Of 10 crystals that contain chlorine, the aim was to identify one with a minimum direct gap of 4.71 eV, to within 0.20 eV. The minimum direct gap was obtained with HSE06@PBE in GPAW, candidate by candidate. Prior to these calculations, PBE+D3(BJ) had been used to relax the crystal structures. The following table lists the known mean atomic mass of each candidate.

```
candidate    structure  mean atomic mass (u)
ZnCl2         P4_2/nmc                  45.4
Cd3Bi2S2Cl8       C2/m                  73.5
CdHg3Cl8         P-42m                  83.1
BeCl2        CdI2 type                  26.6
ZrPCl             P3m1                  52.5
BeBrCl            Pbam                  41.5
ZrHfCl8             P2                  55.3
CdCl2            P-3m1                  61.1
ZnCl2            I-42d                  45.4
BaCl2        CdI2 type                  69.4
```

For crystals that contain chlorine, a higher mean atomic mass had mostly coincided with a smaller minimum direct gap in earlier results, so candidates were selected with this in mind.

Starting with BeBrCl, the minimum direct gap was found to be 7.15 eV. Since the result was too high, the next candidate was chosen with a higher mean atomic mass. This was CdCl2 (61.1 u), which gave 4.83 eV. This crystal therefore matched the target of 4.71 eV, and the search was complete after two runs.